The task is to find which of 10 point defects in crystals that contain tantalum has a change in volume per atom of 0.435 %, within 0.100 %. The change in volume per atom is calculated for one candidate at a time, with PBE+D3(BJ) in VASP.

The following table gives the distance to the site's neighbours of every candidate, as found in earlier calculations.

| candidate | crystal structure | defect | mean distance to neighbours (Å) |
|---|---|---|---|
| TaSnSe4 | P-3m1 | Nb-doped, cell of 24 atoms | 2.644 |
| TaMoSe3S | P3m1 | Cl-doped, cell of 24 atoms | 2.567 |
| TaNbSeS3 | P3m1 | Sc-doped, cell of 24 atoms | 2.542 |
| TaSbSe2S2 | P-6m2 | 12.5% I | 3.132 |
| TaWMo2Se8 | P3m1 | Br-doped, cell of 36 atoms | 2.638 |
| Ta2W2TeSe7 | Cm | I-doped, cell of 24 atoms | 2.775 |
| TaNbSe2S2 | P3m1 | 25% Br | 2.647 |
| TaWSe3S | P3m1 | Sb-doped, cell of 24 atoms | 2.739 |
| TaReMo2S8 | Imm2 | 6.25% Sb | 2.768 |
| TaVSe4 | P-6m2 | 6.25% Sb, −0.8% biaxial strain in the (0001) plane | 2.706 |

For point defects in crystals that contain tantalum, earlier results indicate that the distance to the site's neighbours and the change in volume per atom mostly rise together, with a larger distance to the site's neighbours going with a larger change in volume per atom. We let this guide the search.

The search starts with TaSbSe2S2 with 12.5% I, for which the result is 4.886 %. The value is too high. A smaller distance to the site's neighbours should help, so we take TaNbSe2S2 with 25% Br, whose distance to the site's neighbours is 2.647 Å, and obtain 1.003 %. A straight line through the last two results puts the target at a distance to the site's neighbours of about 2.576 Å. Of the candidates left, Cl-doped TaMoSe3S comes nearest with 2.567 Å, and it gives 0.426 %. This crystal satisfies the target of 0.435 %, which ends the search.